## Picking a crystal by effective hole mass from among crystals of three elements

Among 12 crystals of three elements, we are looking for one with an effective hole mass of 0.270 mₑ, within 0.030 mₑ. We compute the effective hole mass for one crystal after another, using LDA in Elk 10.4.9. These calculations use structures that were relaxed with a different method, PBE.

Each candidate's minimum direct gap is already known from earlier calculations, and the table collects them:

```
candidate	structure	minimum direct gap (eV)
Sr3CdF8	Pm-3m	4.6
ScPtSb	half-Heusler	0.5
Ca3PI3	Pm-3m	1.2
GeSiC2	P-4m2	1.8
ZrPtGe	half-Heusler	1.6
ZrPtSn	half-Heusler	1.6
Ca3PF3	Pm-3m	2.1
HfPtGe	half-Heusler	0.9
Al3As2P	P3m1	1.8
TaFeSb	half-Heusler	1.4
BaMgSe2	R-3m	1.7
Na3I2Cl	P-3m1	3.0
```

Earlier results for crystals of three elements show that those with a larger minimum direct gap mostly have a larger effective hole mass, and we use this to guide the choice.

1. Our first choice is Sr3CdF8, and we get 3.723 mₑ.
2. Too high. ScPtSb, whose minimum direct gap is 0.5 eV, is smaller in minimum direct gap and gives 0.172 mₑ.
3. A straight line through the last two results puts the target at a minimum direct gap of about 0.6 eV. Of the crystals left, HfPtGe comes closest with 0.9 eV, and it gives 0.285 mₑ.

This is the one, so we stop the search here.